Using Quantum ESPRESSO 7.5 with PBEsol, we searched for the biaxial strain in the (0001) plane that brought the minimum direct gap of ZnSiN2 (R-3m) to 2.703 eV, within a tolerance of 0.020 eV. Only the settings -1.6, -0.8, 0, +0.8 and +1.6 % were available for the calculations.

The starting point was 0 %, with a result of 2.809 eV. With the value above the target and only one run available, the direction was unknown. A second run at +1.6 % gave 2.598 eV.

Drawing a straight line through the last two points gave an estimate of about +0.80 %. The nearest available setting was +0.8 %, which gave 2.706 eV. This met the target of 2.703 eV within the tolerance, completing the search after three runs.